**Finding the biaxial strain in the (001) plane at which Ge2N2O (Cmc2_1) reaches a set volume per atom**

I want the biaxial strain in the (001) plane at which Ge2N2O (Cmc2_1) has a volume per atom of 14.515 Å³, to within 0.050 Å³. The runs are LDA calculations in VASP 6.6.1. My calculations are restricted to 0, +1, +2 and +3 %, so the answer has to come from those runs.

The first setting I try is 0 %. Result: 13.910 Å³. Stretching a crystal usually gives it more volume. With the current value too low, that points me to +2 %, and the run there gives 14.404 Å³.

Still short of the target in the same direction, so next is +3 %. Result: 14.642 Å³. I end the search without a match. 14.515 Å³ lies between the results for +2 % and +3 %, which are neighbours, yet both miss by more than the tolerance. +2 % comes nearest with 14.404 Å³. Interpolating linearly between them, I would expect 14.515 Å³ at about +2.5 %.